## Which of the crystals with the Heusler structure has the required density

The task is to find which of 10 crystals with the Heusler structure has a density of 11.5 g/cm³, within 0.2 g/cm³. The density is computed with r2SCAN in the unnamed code, one candidate at a time. Each candidate's mean atomic mass is known beforehand and appears in the table below.

```
candidate  mean atomic mass (u)
GdLuIn2                   140.5
Ti2TaW                    115.1
TiAl2Pt                    74.2
Ni2AuSn                   108.3
Ni2CuSn                    74.9
ScZn2Ru                    69.2
ScCd2Ru                    92.7
Ni2AgSn                    86.0
ZnIn2Ag                   100.7
MnAlNi2                    49.8
```

In earlier results for crystals with the Heusler structure, candidates with a higher mean atomic mass mostly showed a higher density. That trend guides the selection here. We start with MnAlNi2. It gives 6.9 g/cm³. To bring the value up toward the target, we try a higher mean atomic mass. Ti2TaW, at 115.1 u, gives 11.6 g/cm³. Ti2TaW, at 11.6 g/cm³, is close enough to 11.5 g/cm³, and the search ends.